The question is which thickness of a film with (11-20) faces gives Si3C (R3m) a surface energy of 0.979 J/m², with a tolerance of 0.010 J/m². Runs with PBEsol in the unnamed code settle it. We can run the calculation only at 5.1, 6.8, 8.5 and 10.2 Å.

The first run, at 8.5 Å, gives 1.038 J/m². We are above the target but cannot yet tell which way to move, so we calculate at 10.2 Å as well. This gives 0.974 J/m². This lies within the tolerance, and the search ends after two runs.